Selecting a crystal from the crystals with the wurtzite structure by its maximum zone-centre phonon frequency without LO shift

Calculations with SevenNet at the SevenNet-l3i5 level were carried out candidate by candidate to find which of 10 crystals with the wurtzite structure has a maximum zone-centre phonon frequency without LO shift of 659.76 cm⁻¹ within 20.00 cm⁻¹. The mean atomic mass of each candidate, which was already known, is listed in the following table.

| candidate | mean atomic mass (u) |
|---|---|
| CdTe | 120.00 |
| AlN | 20.49 |
| CdSe | 95.69 |
| ZnO | 40.69 |
| SiC | 20.05 |
| CdO | 64.20 |
| CdS | 72.23 |
| MgO | 20.15 |
| CuCl | 49.50 |
| BN | 12.41 |

In earlier results for crystals with the wurtzite structure, crystals with a higher mean atomic mass mostly had a lower maximum zone-centre phonon frequency without LO shift, which guides the selection here.

1. A first calculation for CdTe gives 132.68 cm⁻¹.
2. Being too low, this led us to a candidate with a lower mean atomic mass, namely CdO (64.20 u), for which the calculation gives 420.93 cm⁻¹.
3. On a linear estimate from the two most recent results, the target corresponds to a mean atomic mass near 17.97 u. The closest remaining candidate is SiC, at 20.05 u. Its result is 787.45 cm⁻¹.
4. On a linear estimate, the target should be met at a mean atomic mass near 35.43 u. ZnO, with a mean atomic mass of 40.69 u, is the nearest of the remaining crystals and gives 511.55 cm⁻¹.
5. A linear estimate from the last two results places the target near a mean atomic mass of 29.60 u. The closest remaining candidate is AlN, with 20.49 u. It gives 729.13 cm⁻¹.

The search therefore concludes without finding a suitable crystal. According to the guiding rule and the values obtained so far, the mean atomic mass of the wanted crystal should lie between 20.49 u and 40.69 u, but every untried candidate lies outside this window. The nearest value, 729.13 cm⁻¹, was found for AlN.